**How the strain along [0001] under uniaxial stress can be chosen to give SiC (P6_3mc) a set volume per atom**

The question for SiC (P6_3mc) is this: at which strain along [0001] under uniaxial stress does its volume per atom come to 10.19 Å³, within 0.02 Å³? Calculations with r2SCAN in the unnamed code will tell us. The only settings at which we can run the calculation are -4.5, -3, -1.5 and 0 %.

Our first run is made at −3 % and returns 10.08 Å³.

To correct a value that is too low, we use the fact that stretching a crystal usually gives it more volume. It points to −1.5 % as the next setting, for which we find 10.20 Å³.

This meets the target of 10.19 Å³ within the tolerance, which brings the search to an end.